We want to find the biaxial strain in the (0001) plane at which C (R-3m) has a volume per atom of 8.858 Å³, to within 0.030 Å³, using LDA in CP2K. The settings open to us are -1.6, -0.8, 0, +0.8 and +1.6 %, and no runs are possible in between.

A first run at +1.6 % comes out at 9.196 Å³.

Our current value is too high. Physics points the way here: stretching a crystal usually gives it more volume. Following that, we moved to 0 % and obtained 8.863 Å³. That is close enough to the target of 8.858 Å³, and no further runs are needed.